### Finding the strain along [100] under uniaxial stress at which LiAg3S2 (Ibam) attains a chosen transverse strain

This section concerns the strain along [100] under uniaxial stress needed for the transverse strain of LiAg3S2 (Ibam) to reach 0.33 %, within a tolerance of 0.06 %. I ran PBEsol calculations in VASP at successive settings. Calculations can be carried out only at the following settings: -1.5, -0.75, +0.75 and +1.5 %.

I started the search at +0.75 %, which gave -0.28 %. It is known that a crystal that is stretched in one direction usually shrinks across it. As my value so far was too low, I moved to -1.5 %, where the calculation gave 0.57 %.

From a linear estimate through the last two points, the target should lie at roughly -0.86 %. I chose -0.75 % as the nearest available setting, which gave 0.29 %. With this value inside the tolerance, I stopped the search after three runs in total.